Screening crystals of space group Imm2 for a target minimum direct gap

The task was to identify which of 9 crystals of space group Imm2 has a minimum direct gap of 0.767 eV within 0.060 eV. The minimum direct gap was computed successively for individual candidates with r2SCAN in VASP.

Earlier calculations provide the formation energy for all candidates, as summarised below.

| candidate | formation energy (eV/atom) |
|---|---|
| MgZn2Se3 | -1.04 |
| Al3Ga2AsP4 | -0.63 |
| Cd3Se2S | -0.76 |
| Zn5Hg2Te6Se | -0.48 |
| Ba3In2Se3O3 | -1.84 |
| MgCd2S3 | -1.08 |
| Cd5Te4Se | -0.60 |
| K4HfCS6 | -1.13 |
| B3AsN2 | -0.31 |

The choice of candidates was guided by earlier results for crystals of space group Imm2, in which a higher formation energy mostly goes with a smaller minimum direct gap.

The search started with K4HfCS6, whose minimum direct gap comes out as 2.386 eV. With the value above the target, the search moved to Zn5Hg2Te6Se, a crystal with a higher formation energy (-0.48 eV/atom), which gives 0.820 eV. With the tolerance met, this crystal is identified as the one sought.